The goal is a volume per atom of 21.095 Å³, within 0.020 Å³, for Si3Ge (P2/m), and the setting we vary is the strain along [100] under uniaxial stress. All runs use PBE in GPAW. Runs are only possible at the following settings: -1, -0.5, 0, +0.5 and +1 %.

Starting from +0.5 %, the result is 21.331 Å³.

Our current value is too high. Physics points the way here: stretching a crystal usually gives it more volume. Following that, we moved to -0.5 % and obtained 21.177 Å³.

A linear estimate based on the last two runs suggests about -1.03 %, so the next run is at -1 %, which comes out at 21.100 Å³.

At -1 % we obtain 21.100 Å³, close enough to 21.095 Å³, and the search stops after three runs.